Calculations with VASP 6.6.1 at the PBEsol level are employed to determine the share of In replaced by Sc at which the Debye temperature of NaInS2 (R-3m) equals 386.32 K within 5.00 K. Calculations are available only at 0, 33.3, 66.7 and 100 %, so the answer has to be drawn from these settings.

The first run, at 0 %, gives 332.77 K. A value that is too low at the very end of the range leaves only the settings on one side to be tried, and the search accordingly moved to 33.3 %, where the result was 352.16 K. A straight line through the last two runs reaches the target at about 92 %, and the nearest available setting, 100 %, gives 442.42 K. Drawing a straight line through the last two points suggests roughly 59 %, so the run is made at the nearest setting, 66.7 %, which yields 388.55 K. This lies within the tolerance, and the search ended there.